# Screening crystals that contain boron for a chosen effective hole mass

Let us find, among 10 crystals that contain boron, one whose effective hole mass is 0.674 mₑ within 0.020 mₑ. We calculate the candidates one by one with SCAN in GPAW. For each candidate, the band gap is known from earlier calculations and is shown in the table.

```
candidate	structure	band gap (eV)
CuBSe2	I-42d	1.705
ScBN2	P3m1	2.477
GaBP2	P3m1	0.598
BN	wurtzite	5.732
GaBN2	P3m1	3.589
InBN2	P3m1	1.162
BP	wurtzite	1.251
B2Te5	I4/m	0.932
GaBAsP	Pmm2	0.400
AlBN2	P3m1	4.854
```

This trend holds for crystals that contain boron in earlier results: a larger band gap mostly comes with a larger effective hole mass. It helps us decide which candidate to try.

1. Our first calculation is for CuBSe2, and it gives an effective hole mass of 0.411 mₑ.
2. Since the result is too low, GaBN2 comes next. Its band gap of 3.589 eV is larger. The calculation gives 0.664 mₑ.

That matches the target of 0.674 mₑ, so the search ends with this crystal.